### The density we want: a search through crystals that contain ruthenium

Which of 12 crystals that contain ruthenium has a density of 13.39 g/cm³, to within 0.20 g/cm³? I answer it with PBEsol in GPAW, one candidate after another. I start from the known mean atomic mass of the candidates, listed here.

| candidate | structure | mean atomic mass (u) |
|---|---|---|
| Co3RuSi8 | Cmmm | 41.9 |
| MgZrRuSn | F-43m | 83.8 |
| GaAuRu2 | P4/mmm | 117.2 |
| RuMo7 | Im-3m | 96.6 |
| CoRu | CsCl type | 80.0 |
| Ru4Ge3Sn | R3 | 92.6 |
| Ru6SiGe2 | P-6 | 86.6 |
| CoRuSi2 | P4/mmm | 54.0 |
| Hf2VRu | P4/mmm | 127.2 |
| TiNbRu2 | Heusler | 85.7 |
| CoNiPtRu3 | P4mm | 102.7 |
| ScCd2Ru | Heusler | 92.7 |

For crystals that contain ruthenium, earlier results show the mean atomic mass and the density mostly rising together. I use this to pick the next candidate.

For Co3RuSi8, the first candidate, the density comes out at 5.29 g/cm³.

Since the result lies below the target, I pick GaAuRu2, whose mean atomic mass is higher at 117.2 u. It gives 13.49 g/cm³.

It falls within the tolerance, so this crystal is the one, found after two runs.